## Thickness of a film with (11-20) faces and the ionisation energy of Ga2InAs2P (P3m1)

The goal is the thickness of a film with (11-20) faces at which Ga2InAs2P (P3m1) has an ionisation energy of 5.327 eV, to within 0.020 eV. Runs use r2SCAN in the unnamed code. The calculations can be run at 4.1, 6.2, 8.2 and 10.3 Å and at no other settings.

The first run, at 8.2 Å, gives 5.285 eV. The result lies below the target. To find the direction, a second run at 10.3 Å follows, giving 5.220 eV. That moved away from the target. We turn around and run at 6.2 Å, which gives 5.333 eV. The result lies within the tolerance, and the search ends after three runs.